I want the biaxial strain in the (0001) plane at which Cd3Se2S (R3) has a volume per atom of 27.541 Å³, to within 0.040 Å³. To find it, I run PET-OMAD-S calculations in UPET 0.3.1. Runs are only possible at 0, +1, +2 and +3 %.

At 0 % I obtain 26.970 Å³. +1 % is the next setting I try, because the value is too low and stretching a crystal usually gives it more volume. It yields 27.267 Å³.

A straight line through the last two runs reaches the target at about +1.9 %. The nearest available setting is +2 %, which gives 27.561 Å³. I am now within the tolerance of the target and stop after three runs.